This brief searches 13 crystals that contain zinc for one whose effective hole mass is 0.87 mₑ, to within 0.09 mₑ. Each candidate is calculated in turn with revTPSS, using VASP. The structures used here come from an earlier relaxation with r2SCAN.

For each candidate, the band gap is already available from earlier calculations.

```
candidate,band gap (eV)
ScZnInO4 (R3m),1.8
Zn2AlGa3O8 (R-3m),2.9
Zn4Hg2Te4SeS (C2),0.4
Zn3Cd5Se4S4 (Cm),0.9
Zn3CdSe3S (R3m),1.3
Mg3ZnSi2Ge2O12 (P1),3.3
Zn2SiSnN4 (Pc),1.5
ZnIn4CdS8 (F-43m),1.4
Zn2Cd4Se3S3 (P3m1),0.9
Zn2TeSe (I-42d),1.4
Zn4SiGeSn2N8 (P1),1.2
Zn5Te4Se (R3m),0.9
ZnCuSn4O10 (Amm2),0.5
```

For crystals that contain zinc, earlier results suggest that the band gap and the effective hole mass tend to rise together. Candidates with a larger band gap are therefore expected to have a larger effective hole mass. We start with ScZnInO4, which gives 1.98 mₑ. The result lies above the target. The next candidate therefore has a smaller band gap: Zn3Cd5Se4S4, at 0.9 eV, which gives 0.29 mₑ. A linear estimate based on the last two results points to a band gap of about 1.2 eV, and Zn4SiGeSn2N8, the nearest remaining candidate at 1.2 eV, yields 0.41 mₑ. To bring the value up, the search moves to a larger band gap. With 1.5 eV, Zn2SiSnN4 is chosen, and it gives 0.89 mₑ. With this result, the search has found its crystal after four runs.